The target is a mean nearest-neighbour distance of 2.013 Å for LaAlO3 (cubic perovskite), with a tolerance of 0.002 Å. We vary the biaxial strain in the (001) plane and calculate each setting with LDA in Quantum ESPRESSO. Only the settings -2, -1, 0, +1 and +2 % can be computed, and the search is restricted to these values.

A first run at 0 % yields 2.027 Å. The result so far is too high, and stretching a crystal usually moves its atoms apart. On that basis the search continues with −2 %, which returns 1.999 Å. A linear estimate from the last two runs puts the target near −1.0 %. We run at −1 %, the closest setting available, and get 2.013 Å. Since this is within the tolerance, we stop here.